# Finding the pressure that gives TiC (rock salt) a chosen density

Task: find the pressure that brings the density of TiC (rock salt) to 5.168 g/cm³. The result may deviate by 0.009 g/cm³. We compute with GFN1-xTB in tblite. The search is limited to the settings 0, 2.5, 5 and 10 GPa.

The first run is at 0 GPa. It gives 5.073 g/cm³. The value so far is too low. We know that pressure raises the density. The next setting is therefore 5 GPa. It gives 5.164 g/cm³. That lies within the tolerance. The search took two runs.